This section follows a search for the biaxial strain in the (11-20) plane that brings the volume per atom of AlGaIn2O6 (P-6m2) to 11.274 Å³, with a tolerance of 0.020 Å³, based on LDA runs in CP2K. Runs are available at -2, -1, 0, +1 and +2 % and at no other settings, which means the setting in question can only be one of these.

A first calculation at 0 % yields 11.051 Å³.
It is known that stretching a crystal usually gives it more volume. With the current value too low, this pointed the search toward +2 %, and the run there gave 11.281 Å³.
With 11.281 Å³ at +2 %, the target of 11.274 Å³ is met, after two runs in total.